Selecting from crystals that contain zinc by target volume per atom

Among 8 crystals that contain zinc, the task is to find a crystal whose volume per atom is 22.755 Å³ to within 0.500 Å³. The volume per atom is calculated with PET-OMAD-S, in UPET, candidate by candidate.

Listed below is the mean atomic mass of each candidate, known beforehand.

```
candidate	mean atomic mass (u)
Zn2Cd2HgS5 (Cm)	71.65
Mg2ZnHgTe3Se (Pm)	97.04
Sr3Zn6Sb3AsP2 (P31m)	77.15
Ba2ZnMoO6 (Fm-3m)	53.20
ZnBeCd4Te4Se2 (P3m1)	99.36
MgZnCdSe3 (P3m1)	73.17
Zn3CdSeS3 (Cm)	60.46
Mg2ZnAg (Heusler)	55.47
```

In crystals that contain zinc, as earlier results show, a larger volume per atom mostly accompanies a higher mean atomic mass. The search uses this as a guide.

First comes Mg2ZnHgTe3Se. Its volume per atom is 30.579 Å³. That is too high. The next candidate has a lower mean atomic mass: MgZnCdSe3 (73.17 u), which gives 25.512 Å³. A linear estimate from the last two results places the target near a mean atomic mass of 60.18 u. The closest remaining candidate is Zn3CdSeS3, at 60.46 u, which gives 21.300 Å³. Below target. Next is Zn2Cd2HgS5, whose mean atomic mass is higher, at 71.65 u. It returns 22.440 Å³. That matches the target of 22.755 Å³ within the tolerance, so this is the crystal looked for, found after four runs.